**GeTe (R3m): the biaxial strain in the (0001) plane needed for a target maximum zone-centre phonon frequency without LO shift**

This search finds the biaxial strain in the (0001) plane that gives GeTe (R3m) a maximum zone-centre phonon frequency without LO shift of 113.62 cm⁻¹, within 1.00 cm⁻¹. Each run is a PBEsol calculation in VASP 6.6.1. The accessible settings are limited to -2, -1, 0, +1 and +2 %.

A first calculation at +2 % returns 107.69 cm⁻¹.

The opening run, at an extreme setting, gave too low a value. That leaves settings on a single side. Next is 0 %, with a result of 119.12 cm⁻¹.

A straight line through the two latest results meets the target near +1.0 %, so the next run uses +1 % and gives 113.27 cm⁻¹.

The value falls within the tolerance, and no further runs are needed.